**Matching a wanted elastic constant C11 within crystals of space group P3m1 that contain nitrogen**

Among 11 crystals of space group P3m1 that contain nitrogen, one with an elastic constant C11 of 391.5 GPa (tolerance 10.0 GPa) is sought. Each candidate is calculated separately, PET-OMat-S in UPET. Known formation energies of the candidates, from earlier calculations:

| candidate | formation energy (eV/atom) |
|---|---|
| Zr2NbCN2 | -1.346 |
| AlGa2PN2 | -0.398 |
| HfTaVN3 | -1.247 |
| YScAlN3 | -1.517 |
| YScGaN3 | -1.186 |
| Al3P2N | -0.607 |
| Ga3InN4 | -0.324 |
| HfMoCN | -0.691 |
| HfV2WN4 | -0.985 |
| B2AsN | 0.162 |
| YScInN3 | -1.133 |

For crystals of space group P3m1 that contain nitrogen, earlier results link formation energy and elastic constant C11: where the formation energy is higher, the elastic constant C11 is mostly lower. This sets the order of the search. First candidate: B2AsN, elastic constant C11 229.5 GPa. Too low. AlGa2PN2, whose formation energy is -0.398 eV/atom, is lower in formation energy and gives 199.1 GPa. The rule of thumb fails for AlGa2PN2: its result moved away from the target. So formation energy is not the only factor. The search goes on. To bring the value up, YScInN3 is chosen for its lower formation energy (-1.133 eV/atom). Result: 316.1 GPa. Below target. Next is Zr2NbCN2, with a lower formation energy of -1.346 eV/atom: 421.3 GPa. A straight line through the last two results puts the target at a formation energy of about -1.286 eV/atom. Nearest remaining: HfTaVN3 (-1.247 eV/atom), which gives 384.7 GPa. That is within the tolerance around the target of 391.5 GPa, so this crystal is the answer. The search took five runs.